The aim is to find the shear strain between [0001] and [1-100] that brings the mean nearest-neighbour distance of Fe3SnPb (R-3m) to 2.613 Å within 0.002 Å. We calculate this with PBE in VASP. We compute this quantity only at 0, +1.8, +3.6 and +5.4 %.

A first calculation at 0 % gives 2.624 Å. The search starts at one end of the range, where the value turns out too high. The remaining settings all lie on one side, and the run with +3.6 % returns 2.604 Å. A linear estimate from the last two runs puts the target near +2.0 %, so we run at +1.8 %, the closest available setting, and obtain 2.614 Å. With this value inside the tolerance around the target of 2.613 Å, the search concludes.